Picking out one of the crystals of space group R-3 by its minimum direct gap

The question is which of 12 crystals of space group R-3 has a minimum direct gap of 1.24 eV, within 0.10 eV. We calculate the minimum direct gap with PBE in GPAW, one candidate at a time. We took the structures as relaxed with PBEsol and then ran the calculations on them.

For each candidate the mean atomic mass is already available, as listed below.

| candidate | mean atomic mass (u) |
|---|---|
| MgZrB2O6 | 23 |
| KTaO3 | 54 |
| In6MoO12 | 51 |
| LiPF6 | 19 |
| LiSbF6 | 30 |
| NbBiH2O6 | 40 |
| LiBiF6 | 41 |
| TiZnBr6 | 74 |
| Li6InAuS4 | 40 |
| SrSnB2O6 | 32 |
| LiAsF6 | 24 |
| AlGaO3 | 29 |

Earlier results for crystals of space group R-3 show that those with a higher mean atomic mass mostly have a smaller minimum direct gap. That gives us a way to choose the next candidate.

1. For the first run we take KTaO3 and get 4.68 eV.
2. The value is above the target, so we move to TiZnBr6, with its higher mean atomic mass of 74 u. It gives 1.23 eV.

So this crystal is the match, and the search ends after two runs.